## Biaxial strain in the (11-20) plane required for a given strain normal to the plane of GaAlN2 (P3m1)

The target is a strain normal to the plane of 0.49 % ± 0.10 % for GaAlN2 (P3m1). The biaxial strain in the (11-20) plane is varied, and each setting is evaluated with LDA in SIESTA 5.4.2. Only the settings -1.5, -0.75, +0.75 and +1.5 % can be used for the runs.

The first run, at +0.75 %, gave -0.46 %. It is known that a crystal that is stretched in a plane usually gets thinner across it. Because the current value is too low, -0.75 % was chosen next, and it yielded 0.51 %. This is within the tolerance of the target, and the search was ended after two runs.